The biaxial strain in the (001) plane is varied until the density of SiGeSn2O8 (P2/m) equals 6.04 g/cm³ to within 0.01 g/cm³. Each run is a calculation with revPBE+D3(BJ) in CP2K. Calculations are available only at the following settings: 0, +1.5, +3 and +4.5 %.

The first run, at +3 %, gives 5.96 g/cm³. The present value is too low. As stretching a crystal usually lowers its density, the appropriate next setting is +1.5 %. The calculation at this setting gives 6.04 g/cm³. This value agrees with the target of 6.04 g/cm³ within the tolerance, so no further run is required.